The density of GeO2 (rutile) as a function of biaxial strain in the (110) plane

Calculations with r2SCAN in the unnamed code are used to answer one question: at which biaxial strain in the (110) plane does GeO2 (rutile) reach a density of 6.380 g/cm³, within 0.010 g/cm³? The available settings are limited to -2.25, -1.5, -0.75 and 0 %. Other settings cannot be computed.

The search begins at 0 %, and this run gives 6.223 g/cm³. Here the result is too low. Since stretching a crystal usually lowers its density, we can tell where to look rather than guess. The next run uses -1.5 %, and it yields 6.381 g/cm³. The run at -1.5 % gives 6.381 g/cm³, which is close enough to 6.380 g/cm³. The search ends after two runs. An interpolation between the runs puts the exact value of 6.380 g/cm³ at about -1.491 %.